**A screen of crystals of three elements for a given mean nearest-neighbour distance**

We look for a mean nearest-neighbour distance of 2.751 Å, within 0.030 Å, among 12 crystals of three elements. Each candidate is calculated separately. The method is PBEsol, the program GPAW.

The mean atomic mass is already known for every candidate. The table lists it.

\begin{tabular}{lr}
\hline
candidate & mean atomic mass (u) \\
\hline
NiCuRu2 (P3m1) & 81.09 \\
TiPb3O5 (I4/mcm) & 83.27 \\
Na2LiS3 (Amm2) & 24.85 \\
CdTe4S (Pmn2\_1) & 109.14 \\
NiIrGe2 (P2\_1/m) & 99.04 \\
ZrSiO4 (Cmmm) & 30.55 \\
AgAuSb3 (C2) & 134.02 \\
In2TeS2 (I4/mmm) & 84.27 \\
In3As2P (I-4m2) & 87.55 \\
VAlC2 (P3m1) & 25.49 \\
Zn2SeS (Pmn2\_1) & 60.45 \\
Mg3TeSe2 (I-4m2) & 59.74 \\
\hline
\end{tabular}

Among crystals of three elements, a higher mean atomic mass mostly goes with a larger mean nearest-neighbour distance. Earlier results show this. It guides our choice. The first candidate is TiPb3O5. Its mean nearest-neighbour distance comes out as 2.127 Å. The value is below the target. Next comes AgAuSb3, whose mean atomic mass is higher at 134.02 u. The result is 2.770 Å. The result is close enough to 2.751 Å, and the search stops here.